### The volume per atom of crystals of space group P6_3mc and the search for a given value

Among 12 crystals of space group P6_3mc, I looked for one with a volume per atom of 11.414 Å³, within 0.600 Å³, calculating the volume per atom with LDA in GPAW for one candidate at a time.

For all candidates the mean atomic mass was already available, as follows:

```
candidate  mean atomic mass (u)
ZrSiC2                    35.83
MgI2                      92.70
TiGeO4                    30.75
GaInS2                    62.17
TiC                       29.94
PtS2                      86.40
TaAlC2                    57.99
GaInSe2                   85.62
NaSnN                     51.90
KSnP                      62.93
ReTeS                    115.29
WSiC2                     58.99
```

In earlier results for crystals of space group P6_3mc, the mean atomic masses and volumes per atom mostly rise together, a higher mean atomic mass going with a larger volume per atom. I used this when choosing among the candidates. Starting with TaAlC2, I obtained a volume per atom of 12.581 Å³. As the value was too high, I moved to NaSnN, whose mean atomic mass of 51.90 u is lower. It gave 16.581 Å³. Against the rule of thumb, NaSnN took the value away from the target, which shows that the mean atomic mass is not all that counts. The search continued from there. As the value was too high, I moved to TiGeO4, whose mean atomic mass of 30.75 u is lower. It gave 22.404 Å³. This went against the rule of thumb: with TiGeO4, the value moved further from the target. Evidently the mean atomic mass is not the only factor, and I continued. To bring the value down, the next crystal needed a lower mean atomic mass. I took TiC, with 29.94 u, and the result was 11.222 Å³. That result identifies the crystal I was looking for, and no further candidates were examined.